# Finding the share of Li replaced by Cs at which LiBr (rock salt) reaches a target volume per atom

Calculations with PBEsol in Quantum ESPRESSO 7.5 were used to determine the share of Li replaced by Cs at which LiBr (rock salt) attains a volume per atom of 30.616 Å³, within 1.000 Å³. Within this study, runs can be made at 0, 25, 50, 75 and 100 % and at no other setting.

The first run, at 50 %, gives 37.554 Å³. This is too high. Since one run does not show which direction to take, a second run was made at 0 %, giving 19.811 Å³. From a straight line through the two most recent points, the target lies at roughly 30 %. At 25 %, the closest setting available, we obtain 30.895 Å³. Since this result is within the tolerance, no further runs were needed. In total, the search took three runs.